The task was to identify which of 10 films with (110) faces that contain ruthenium has a surface energy of 3.1 J/m² within 0.1 J/m². The surface energy was computed successively for individual candidates with PBE in Quantum ESPRESSO 7.5.

The following table gives the mean nearest-neighbour distance of the candidates, taken from earlier calculations.

<table>
<tr><th>candidate</th><th>crystal structure</th><th>film</th><th>mean nearest-neighbour distance (Å)</th></tr>
<tr><td>TiRu(110)</td><td>CsCl type</td><td>13.1 Å</td><td>2.62</td></tr>
<tr><td>Pt4Ru(110)</td><td>I4/mmm</td><td>3.9 Å</td><td>2.63</td></tr>
<tr><td>NiCuIrRu(110)</td><td>Pmm2</td><td>4.4 Å</td><td>2.53</td></tr>
<tr><td>IrRu(110)</td><td>P4/mmm</td><td>5.7 Å</td><td>2.65</td></tr>
<tr><td>NbAlRu2(110)</td><td>P4/mmm</td><td>4.4 Å</td><td>2.58</td></tr>
<tr><td>NiRuGe2(110)</td><td>P4/mmm</td><td>8.6 Å</td><td>2.53</td></tr>
<tr><td>Hf2NiRu(110)</td><td>P4/mmm</td><td>4.5 Å</td><td>2.57</td></tr>
<tr><td>AlRu(110)</td><td>CsCl type</td><td>4.2 Å</td><td>2.58</td></tr>
<tr><td>Ru(110)</td><td>fcc</td><td>8.1 Å</td><td>2.57</td></tr>
<tr><td>Fe2NiRu(110)</td><td>P4/mmm</td><td>6.3 Å</td><td>2.48</td></tr>
</table>

The choice of candidates was guided by earlier results for films with (110) faces that contain ruthenium, in which a larger mean nearest-neighbour distance mostly goes with a higher surface energy. For NiCuIrRu(110), the first candidate, the calculation yields 2.0 J/m². The value lies below the target. The next candidate, TiRu(110), has a larger mean nearest-neighbour distance of 2.62 Å and gives 2.6 J/m². Since the result is too low, IrRu(110), whose mean nearest-neighbour distance is larger at 2.65 Å, was calculated next, giving 3.1 J/m². This crystal thus satisfies the target of 3.1 J/m² within the tolerance and is the one sought.